Which of 12 crystals of space group C2 has a band gap of 3.11 eV, within 0.10 eV? We calculate the band gap with LDA in VASP, one candidate at a time. We take the crystal structures from relaxations carried out beforehand with PBE. Each candidate comes with a known mean atomic mass, listed here.

\begin{tabular}{lr}
\hline
candidate & mean atomic mass (u) \\
\hline
Sc4SeS2O3 & 37.1 \\
ScAlGa2In4N8 & 48.9 \\
Si3GeC2 & 30.2 \\
MgZn3Cd2O6 & 45.1 \\
Na4ZrCO6 & 24.3 \\
Si2SnO6 & 30.1 \\
Si3Ge3N8 & 29.6 \\
Si2GeSnO8 & 31.3 \\
Si2GeO6 & 25.0 \\
Hf2CN & 95.7 \\
V2MnCdO7 & 34.7 \\
ScTaGe2Pb2 & 130.9 \\
\hline
\end{tabular}

The choice of the next candidate follows a trend seen in earlier results for crystals of space group C2: a higher mean atomic mass mostly comes with a smaller band gap.

1. We take Hf2CN first and obtain a band gap of 0.00 eV.
2. This result is too low, so we turn to a crystal with a lower mean atomic mass: Si2SnO6, whose mean atomic mass is 30.1 u. It gives 3.10 eV.

With this crystal the search reaches its goal. It takes two runs in all.